Search over shear strain between [001] and [010] for a chosen mean nearest-neighbour distance of Co3Rh (Cmmm)

Calculations with PBE in VASP 6.6.1 are used to find the shear strain between [001] and [010] at which Co3Rh (Cmmm) has a mean nearest-neighbour distance of 2.4823 Å, within 0.0020 Å. The set of permitted settings is limited to 0, +1.5, +3 and +4.5 %.

A first calculation at 0 % gives 2.4931 Å. With the first run at an end of the range and its value too high, only one direction is left to explore. The workflow continues with +1.5 %: 2.4830 Å. This is within the tolerance of the target, and the search ends after two runs.